The strain along [001] under uniaxial stress giving NbW6 (Fmmm) a transverse strain of 0.184 % (within 0.030 %) is sought. Each run uses PET-OMat-S in UPET. Runs are available only at -1, -0.5, +0.5 and +1 %.

The first calculation, at +1 %, gives -0.297 %. Because a crystal that is stretched in one direction usually shrinks across it, a value that is too low calls for a step toward -0.5 %. Run at -0.5 %: 0.164 %. The result is close enough to 0.184 %. Search ends.